**Search among films with (11-20) faces for a target ionisation energy**

Of 12 films with (11-20) faces, one was sought with an ionisation energy of 5.38 eV, within 0.04 eV. The ionisation energy was calculated candidate by candidate, using HSE06@PBE in GPAW. Before these runs, the structures had been relaxed using PBE. Known from previous calculations, the band gap of the candidates was as follows.

```
candidate         crystal structure                    film  band gap (eV)
LiO(11-20)                 P6_3/mmc                   4.7 Å          4.135
CsKBr2(11-20)                  R-3m                   7.4 Å          4.622
MgHg2SeS2(11-20)               P3m1                   6.4 Å          2.137
Al2CS(11-20)                    R3m                   6.9 Å          1.987
AlBiO3(11-20)                   R3c                   5.4 Å          3.708
ZnCdTe2(11-20)                  R3m                   4.5 Å          2.816
AlGaSbAs(11-20)                 R3m                   4.2 Å          2.065
MgCdSe2(11-20)                 P3m1                   6.5 Å          2.984
AlSb(11-20)                wurtzite                   6.6 Å          1.106
Cd2TeS(11-20)                     –  8 Å, Te at the surface          2.555
Li3LaSeC(11-20)                P3m1                   8.1 Å          1.758
InBSbP(11-20)                  P3m1                   3.9 Å          1.459
```

Guide for the choice: in earlier results for films with (11-20) faces, those with a larger band gap mostly also had a higher ionisation energy.

A first calculation on MgCdSe2(11-20) gave an ionisation energy of 6.57 eV. To bring the value down toward the target, a smaller band gap was tried: InBSbP(11-20), at 1.459 eV, which gave 5.47 eV. The last two results, joined by a straight line, placed the target near a band gap of 1.334 eV. The nearest candidate left, AlSb(11-20) at 1.106 eV, was run next and gave 5.36 eV. The value fell within the tolerance, so the search ended with this crystal.